Crystals of space group P2_1/c: looking for a given density

Using r2SCAN in VASP, we calculate the density of candidates from a set of 11 crystals of space group P2_1/c, one at a time, until one lies within 0.200 g/cm³ of 5.176 g/cm³. For every candidate, the mean atomic mass is known beforehand and listed here.

| candidate | mean atomic mass (u) |
|---|---|
| Cd2SiGeO6 | 42.2 |
| HfSnO4 | 60.2 |
| HfTiSi2 | 70.6 |
| YNbO4 | 41.0 |
| TiGeO4 | 30.7 |
| GaIr2Ge | 131.7 |
| TaNO | 70.3 |
| RuSb4 | 117.6 |
| K2SnBr6 | 75.1 |
| BiAsO4 | 58.0 |
| Bi2O3 | 93.2 |

The choice is guided by what earlier results show for crystals of space group P2_1/c: where the mean atomic mass is higher, the density is mostly higher as well.

First we calculate HfTiSi2 and get 7.378 g/cm³.

Too high. We pick Cd2SiGeO6, whose mean atomic mass is lower at 42.2 u, and obtain 7.163 g/cm³.

We are above the target. The next crystal, TiGeO4, has a lower mean atomic mass (30.7 u) and gives 5.154 g/cm³.

That matches the target within the tolerance, and the search ends with this crystal.